## Candidates among crystals of space group R3m that contain nitrogen for a required volume per atom

Calculations with PBE+D3(BJ) in VASP 6.6.1 were performed for one candidate at a time, in order to identify among 10 crystals of space group R3m that contain nitrogen one whose volume per atom is 19.35 Å³, within 0.30 Å³.

Known values of mean atomic mass for the candidates are given in the table.

\begin{tabular}{lr}
\hline
candidate & mean atomic mass (u) \\
\hline
GaSbAsN & 70.1 \\
BiSbAsN & 104.9 \\
Ga2B3SbN4 & 35.0 \\
LiPNF & 17.7 \\
ZrHfN2Cl2 & 61.4 \\
GaInAsN & 68.4 \\
LiAsNF & 28.7 \\
Zn2NCl & 45.1 \\
LiSbNF & 40.4 \\
LiBiNF & 62.2 \\
\hline
\end{tabular}

In the search, use was made of the tendency, seen in earlier results for crystals of space group R3m that contain nitrogen, of a higher mean atomic mass to go mostly with a larger volume per atom.

First, LiPNF was calculated, yielding a volume per atom of 11.09 Å³. Too low a result led to the choice of a crystal with a higher mean atomic mass, namely GaSbAsN (70.1 u), which yielded 19.32 Å³. The search was accordingly concluded, this crystal being the one that was looked for.